This section follows a search for the strain along [11-20] under uniaxial stress that brings the volume per atom of Te (P3_121) to 31.58 Å³, with a tolerance of 0.02 Å³, based on PET-OMAD-S runs in UPET 0.3.1. Runs are available at -2.25, -1.5, -0.75 and 0 % and at no other settings, which means the setting in question can only be one of these.

A first calculation at 0 % yields 31.83 Å³.

It is known that stretching a crystal usually gives it more volume. With the current value too high, this pointed the search toward -0.75 %, and the run there gave 31.66 Å³.

The result moved toward the target without reaching it, so the search goes on to -1.5 %, where the value is 31.59 Å³.

After three runs, the setting -1.5 % gives 31.59 Å³ and thus meets the target of 31.58 Å³.

Each run mentioned above appears in the table that follows, listed in the sequence in which it was made.

\begin{tabular}{lr}
\hline
strain (\%) & volume per atom (Å³) \\
\hline
0 & 31.83 \\
-0.75 & 31.66 \\
-1.5 & 31.59 \\
\hline
\end{tabular}